Among 13 crystals of space group Immm, which one has a density of states near the Fermi level of 0.16 states/eV per atom, within 0.02 states/eV per atom? I find out with LDA calculations in GPAW, one crystal at a time.

Here is the mean nearest-neighbour distance of each candidate, as known from previous calculations.

```
candidate,mean nearest-neighbour distance (Å)
Al2Ni,2.4987
Ca2AgPd2,2.7320
TaPd2,2.7431
Hf2TiC3,2.2205
Ba2CuO3,2.1673
Ca2MgPd2,2.7740
NiIr2Si6,2.3579
NbPd2,2.7540
Al3Ga2,2.7641
Cu2Pt,2.5616
MgAg2,2.8129
VPd2,2.6409
NiCu2,2.4529
```

I choose the candidates using a trend from earlier results: among crystals of space group Immm, the density of states near the Fermi level is mostly higher where the mean nearest-neighbour distance is larger.

The first candidate is Ca2MgPd2, and its density of states near the Fermi level comes out as 0.41 states/eV per atom. Since the value is too high, I move to Al2Ni, whose mean nearest-neighbour distance is smaller at 2.4987 Å. The result is 0.26 states/eV per atom. From a linear estimate through the last two results, I expect the target near a mean nearest-neighbour distance of 2.3152 Å. The closest remaining candidate is NiIr2Si6, at 2.3579 Å. It yields 0.25 states/eV per atom. This is too high, so I take a crystal with a smaller mean nearest-neighbour distance next: Hf2TiC3, whose mean nearest-neighbour distance is 2.2205 Å. It gives 0.15 states/eV per atom. This is the crystal I was looking for, so the search ends after four runs.